The question addressed by these PBE calculations in CP2K 2026.2 is at which biaxial strain in the (001) plane the strain normal to the plane of NaLiSn4As4 (P2/m) equals -0.7 %, within a tolerance of 0.1 %. Runs can be performed at -1.6, -0.8, +0.8 and +1.6 %, and at no settings in between.

At -1.6 %, the first calculation gives a value of 1.3 %.

At this point the result is too high. It is known that a crystal that is stretched in a plane usually gets thinner across it. This points the search toward -0.8 %, where the value is 0.7 %.

According to a straight line through the previous two runs, the target lies at about +1.07 %. At +0.8 %, the setting closest to this, the calculation gives -0.7 %.

The result lies within the tolerance, and the search is complete after three runs.